Crystals that contain titanium: search by shear modulus

Which of 16 crystals that contain titanium has a shear modulus of 95.55 GPa, within 5.00 GPa? We calculate the shear modulus one candidate at a time with PET-OMat-S in UPET.

We start from the mean nearest-neighbour distance of each candidate, which earlier calculations provide. These values appear in the table below.

| candidate | mean nearest-neighbour distance (Å) |
|---|---|
| Hf2TiCN2 (P-3m1) | 2.233 |
| Zr2TiMoB8 (Pmmm) | 2.016 |
| TiVC (P3m1) | 2.060 |
| ScTiSi (P4/nmm) | 2.733 |
| Zr3TiN4 (Pm-3m) | 2.264 |
| Ti3Ge (Pm-3n) | 2.597 |
| Hf2Ti3CN4 (C2/m) | 2.164 |
| Ti2Mo2Si3Ge (Pm) | 2.573 |
| TiNbCoRu (P4mm) | 2.632 |
| Ti4PdSi (P-6m2) | 2.563 |
| TiCoCuRu (P4mm) | 2.543 |
| ZrTi2TaSi4 (Pm) | 2.519 |
| Zr4TiN5 (R-3m) | 2.257 |
| Ti3AlCoNiRh2 (Amm2) | 2.603 |
| Ti2AlMo (P4/mmm) | 2.736 |
| TiCrC2 (R-3m) | 2.085 |

Among crystals that contain titanium, a larger mean nearest-neighbour distance mostly goes with a lower shear modulus, according to earlier results. This guides which candidate we try.

Our first calculation, for Ti3AlCoNiRh2, yields 34.72 GPa. The result is too low. Next comes Zr4TiN5, whose mean nearest-neighbour distance is smaller at 2.257 Å, and it yields 135.13 GPa. Too high, so we pick ZrTi2TaSi4, with a larger mean nearest-neighbour distance of 2.519 Å, and get 96.90 GPa. The search therefore ends with this crystal as the one we are looking for.